Among 14 crystals that contain manganese, a crystal with a volume per atom of 13.601 Å³ ± 0.300 Å³ is sought. Candidates are calculated one by one with SevenNet-l3i5 in SevenNet 0.13.0. Known mean atomic mass of the candidates:

| candidate | structure | mean atomic mass (u) |
|---|---|---|
| Mn8Ru4SiGe3 | P-43m | 68.11 |
| MnGaCo2 | Heusler | 60.63 |
| VMnFe4 | P-6m2 | 54.88 |
| Mn3GaFe3As | P-4m2 | 59.62 |
| Mn2Co4WMoP4 | Pm | 62.44 |
| MnNiSb | half-Heusler | 78.46 |
| Mn3FeCo4P4 | Pm | 48.36 |
| MnRuGe | P6_3/mmc | 76.21 |
| MnNi | R-3m | 56.82 |
| MnNiP | P-62m | 48.20 |
| MnNi3 | Cu3Au type | 57.75 |
| TiMnB | Fmmm | 37.87 |
| MnFeNi2 | P-6m2 | 57.04 |
| MnGa4 | Im-3m | 66.77 |

Earlier results for crystals that contain manganese show that those with a higher mean atomic mass mostly have a larger volume per atom. This guides the choice of candidates.

Starting with MnNiP gives 11.404 Å³.

The value is below the target. The next candidate, Mn3GaFe3As, has a higher mean atomic mass (59.62 u) and gives 12.296 Å³.

By a linear estimate, the target corresponds to a mean atomic mass of roughly 76.33 u. Of those left, MnRuGe, at 76.21 u, is the closest and yields 13.600 Å³.

This crystal satisfies the tolerance for the target value 13.601 Å³, which ends the search after three runs.